We used FLEUR MaX-R8.1 with PBEsol to work out which share of Ni replaced by Pt gave YFeNi4 (P-6m2) a density of states near the Fermi level of 1.003 states/eV per atom, allowing 0.004 states/eV per atom either way. Only the settings 0, 25, 50, 75 and 100 % are admissible for the calculations.

Our first try was at 100 %, which came out at 0.969 states/eV per atom. That first run, at the outermost setting, gave a value that was too low. Nothing lay past it, so we went the other way to 50 %, and the result was 1.011 states/eV per atom.

With the target caught between the runs at 50 % and 100 %, the next step was 75 %, between them. The result was 1.000 states/eV per atom. This was close enough to 1.003 states/eV per atom, so no further runs were needed. Interpolating between the runs, we found that exactly 1.003 states/eV per atom would have been reached at about 68.2 %.